# Screening of crystals of three elements for a target band gap

Among 13 crystals of three elements, a crystal with a band gap of 3.48 eV, within 0.20 eV, is sought. Candidates are calculated one after the other with r2SCAN in GPAW. The structures used here had been relaxed beforehand with PBE. The mean atomic mass of each candidate is already known and is listed below.

| candidate | mean atomic mass (u) |
|---|---|
| TiSiO4 (I4_1md) | 23.3 |
| ZrTiO4 (I-4m2) | 33.8 |
| Ca3MgF8 (Pm-3m) | 24.7 |
| YInN2 (P4/mmm) | 57.9 |
| In2AsP (P-4m2) | 83.9 |
| GaAl3N4 (P-43m) | 25.8 |
| LiBiSe3 (R-3c) | 90.6 |
| Si3Ge3N8 (R3) | 29.6 |
| MgIn2O4 (spinel) | 45.4 |
| CuSeS (Pmn2_1) | 58.2 |
| Au2Ge2Se5 (P-3m1) | 103.8 |
| NaInO (P4/mmm) | 51.3 |
| LaCoTe (half-Heusler) | 108.5 |

For crystals of three elements, it is known from earlier results that a higher mean atomic mass mostly goes with a smaller band gap. Candidates are chosen with this in mind. A first calculation was made for MgIn2O4, giving 2.40 eV. To bring the result up, a candidate with a lower mean atomic mass is needed. The next calculation is for Si3Ge3N8, with a mean atomic mass of 29.6 u, and gives 3.40 eV. The target of 3.48 eV is met by this crystal, so the search is ended here.